## Target lattice parameter c of VNi4Mo (C2/m): scan over share of Ni replaced by Co

Calculations with PET-OMat-S in UPET were run for VNi4Mo (C2/m) to find the share of Ni replaced by Co giving a lattice parameter c of 4.414 Å, within 0.002 Å. Calculations were possible only at 0, 25, 50, 75 and 100 %, so the search was restricted to these settings.

A first run was made at 100 %. It gave 4.397 Å. The first result, obtained at the end of the available range, was too low. Only one direction was left to search, and 75 % was tried next. It gave 4.401 Å. Going further in the same direction, we ran the calculation at 50 % and obtained 4.403 Å. The last step went the right way but not far enough, so the next run was made further on, at 25 %. It gave 4.414 Å. This was within the tolerance, and the search ended there.